The search covers 9 crystals that contain arsenic, looking for an elastic constant C11 of 78.5 GPa within 3.0 GPa. I calculated the elastic constant C11 for one candidate at a time, with PBEsol+D3 in SIESTA.

The table below lists the formation energy for each candidate, as known from earlier calculations.

| candidate | formation energy (eV/atom) |
|---|---|
| Sr2Au2AsP (P-6m2) | -0.9598 |
| Ca2AsBr (R-3m) | -1.8302 |
| Ca2AsCl (R-3m) | -1.8881 |
| Al3SbAsP (P3m1) | -0.3176 |
| Al2SbAs (P3m1) | -0.2354 |
| CuAsN2 (I-42d) | 0.2809 |
| As2Te2Se (R-3m) | -0.0796 |
| LiZnAs (half-Heusler) | -0.4763 |
| AlTlAsP (R3m) | -0.1151 |

For crystals that contain arsenic, earlier results suggest a trend: the formation energy and the elastic constant C11 tend to rise together, so those with a higher formation energy mostly have a higher elastic constant C11. This guides which one to pick.

I started with Al3SbAsP, which gives 123.9 GPa. The result is above the target. I therefore moved to a crystal with a lower formation energy, namely Sr2Au2AsP (-0.9598 eV/atom), which gives 155.5 GPa. This time the rule of thumb failed: Sr2Au2AsP ended up further from the target. Clearly there is more to it than the formation energy, but the search continues. To lower the result, a candidate with a lower formation energy is needed, and Ca2AsCl (-1.8881 eV/atom) is calculated next, giving 79.7 GPa. This crystal is the answer, since its result is within the tolerance of the target.